In this example we search for a value of the pressure. At that value, the density of BaMg2Sb2 (P-3m1) should be 4.96 g/cm³, give or take 0.02 g/cm³. We use PBEsol in Quantum ESPRESSO for every run. Only the following settings can be chosen for a run: 0, 1.5, 3 and 4.5 GPa.

We begin at 1.5 GPa. The first run gives 4.67 g/cm³. The current value is too low. Here the physics helps, since pressure raises the density. The next setting is therefore 3 GPa. It gives 4.82 g/cm³. Let us use a straight line through the last two results. It suggests about 4.4 GPa. The closest setting we can run is 4.5 GPa. The result there is 4.95 g/cm³. This is within the tolerance. So the search stops here.